Question: which of 12 crystals of space group P4/mmm has a maximum zone-centre phonon frequency without LO shift of 111.1 cm⁻¹, within 20.0 cm⁻¹? We calculate the maximum zone-centre phonon frequency without LO shift with LDA in CP2K 2026.2, one candidate at a time.

From earlier calculations, the bulk modulus of each candidate is already known:

```
candidate	bulk modulus (GPa)
LaSc2S4I	59.3
ScInN2	207.8
CdHgTeSe	69.6
ScAlN2	238.7
TiVCN	327.8
ScGaN2	221.6
NiCu2Hg	176.5
GaInSbN	92.5
GaInSe2	68.3
GeSnTeSe	57.9
ZnSnTeSe	61.9
Al3Co	114.1
```

In earlier results for crystals of space group P4/mmm, bulk modulus and maximum zone-centre phonon frequency without LO shift mostly rise together: a higher bulk modulus, a higher maximum zone-centre phonon frequency without LO shift. That tells us where to look.

1. The first crystal calculated is ScGaN2. Result: 568.2 cm⁻¹.
2. Too high, so we go to a lower bulk modulus: GeSnTeSe (57.9 GPa), which gives 124.0 cm⁻¹.

That matches the target of 111.1 cm⁻¹, so this crystal is the one, found after two runs.